Which of 10 crystals that contain tin has an effective hole mass of 0.207 mₑ, within 0.050 mₑ? The effective hole mass is calculated for one candidate at a time with AM05 in VASP. The minimum direct gaps of the candidates come from earlier calculations. They are as follows.

| candidate | structure | minimum direct gap (eV) |
|---|---|---|
| ZrHfSn2O6 | R3m | 2.735 |
| SrSnO3 | cubic perovskite | 2.146 |
| Si2GeSnO8 | Imm2 | 2.542 |
| ZrSn3S8 | R-3m | 0.730 |
| NaSnP | P6_3mc | 1.209 |
| SnO2 | rutile | 0.922 |
| SiSnC2 | P3m1 | 1.826 |
| HfSnC2 | P-4m2 | 0.887 |
| Ge3SnTe4 | Cm | 0.349 |
| HfSnSO2 | P4/mmm | 0.664 |

Earlier data on crystals that contain tin link the minimum direct gap to the effective hole mass. A larger minimum direct gap there mostly means a larger effective hole mass. This directs the search.

The first candidate is SrSnO3. Its effective hole mass comes out at 0.987 mₑ.

This is too high. A crystal with a smaller minimum direct gap is next: ZrSn3S8, with 0.730 eV. It gives 0.925 mₑ.

The result is above the target. The next candidate should have a smaller minimum direct gap. Ge3SnTe4, at 0.349 eV, gives 0.076 mₑ.

By a straight line through the last two results, the target lies at a minimum direct gap of about 0.408 eV. Among those not yet calculated, HfSnSO2 is closest, with 0.664 eV. Its result is 0.118 mₑ.

This search ends with no crystal found. It used four runs. The wanted minimum direct gap is expected between 0.664 eV and 0.730 eV, based on the results and the search rule. The candidates not yet computed all fall outside that range. The best result is 0.118 mₑ, obtained for HfSnSO2.